### Controlling the minimum direct gap of Al2AsP (R3m) with the shear strain between [0001] and [1-100]: a worked exercise

The minimum direct gap of Al2AsP (R3m) depends on the shear strain between [0001] and [1-100]. We look for the shear strain between [0001] and [1-100] at which it equals 2.108 eV, within 0.008 eV. All runs use PBEsol in VASP. Only the settings 0, +1.2, +2.4 and +3.6 % are available for the calculations.

The first run is at 0 %. It gives 2.123 eV. The first setting lies at the end of the range. Its value is too high. So the search continues on the one side that is left, with +2.4 %. This gives 1.994 eV. The target is enclosed by the runs at 0 % and +2.4 %. A run at +1.2 %, inside this range, gives 2.083 eV. Look at the neighbouring settings 0 % and +1.2 %. Their results bracket 2.108 eV. Both miss the tolerance. The best available choice is 0 %, at 2.123 eV. Interpolating linearly gives an estimate of about +0.5 %.